Determination of the thickness of a film with (010) faces at which CaCl2 (Pnnm) attains a specified band gap

Which thickness of a film with (010) faces gives CaCl2 (Pnnm) a band gap of 5.844 eV, to a tolerance of 0.005 eV? Runs with r2SCAN in GPAW settle the question. Only the settings 9.6, 12.8, 16 and 19.2 Å may be used for the runs.

The search begins at 19.2 Å, which gives 5.822 eV. The search began at the end of the range. That first value was too low. So the remaining settings all lie on one side. Next comes 12.8 Å, which gives 5.887 eV. The target lies between the results at 12.8 Å and 19.2 Å, so the next run is at 16 Å, between them. It gives 5.843 eV. That result lies within the tolerance, and the search is complete.